# Which of the crystals of space group R3m that contain arsenic has the wanted density

Which of 16 crystals of space group R3m that contain arsenic has a density of 5.54 g/cm³, within 0.09 g/cm³? The density is calculated for one candidate at a time with PBE in VASP 6.6.1. For each candidate, the mean atomic mass is known in advance, as listed below.

| candidate | mean atomic mass (u) |
|---|---|
| GaInAsN | 68.37 |
| CaZnAsI | 76.82 |
| Ga2In3AsP4 | 68.27 |
| In5Sb2As3 | 104.24 |
| SnPbAs2 | 118.94 |
| Al3Ga4As4P3 | 53.75 |
| Ga7Sb5As2 | 89.05 |
| AlIn3Sb2As2 | 95.60 |
| Al3Ga2As2P3 | 46.32 |
| AlAuAsBr | 94.69 |
| Ga2In3AsN4 | 61.49 |
| BePbAs2 | 91.51 |
| Al3Sb2As3P2 | 61.12 |
| Ga3Sb2As4P | 78.34 |
| B4SbAsP2 | 37.73 |
| CrCuAsBr | 67.59 |

Earlier work on crystals of space group R3m that contain arsenic shows a common tendency. Those with the higher mean atomic mass mostly also have the higher density. The next candidate is chosen with this in mind.

The search starts with Ga7Sb5As2. The result is 5.24 g/cm³. The value lies below the target. A higher mean atomic mass is called for, and AlIn3Sb2As2, at 95.60 u, gives 5.07 g/cm³. With AlIn3Sb2As2, the search moves away from the target. The mean atomic mass clearly does not account for everything. We proceed nonetheless. The next candidate, In5Sb2As3, has a higher mean atomic mass of 104.24 u, since the last result was too low. It gives 5.35 g/cm³. Through the two latest results we draw a straight line, which meets the target near a mean atomic mass of 110.10 u. We take SnPbAs2, with 118.94 u, and obtain 5.50 g/cm³. With this result the target is met within the tolerance. This crystal is the answer, and the search took four runs.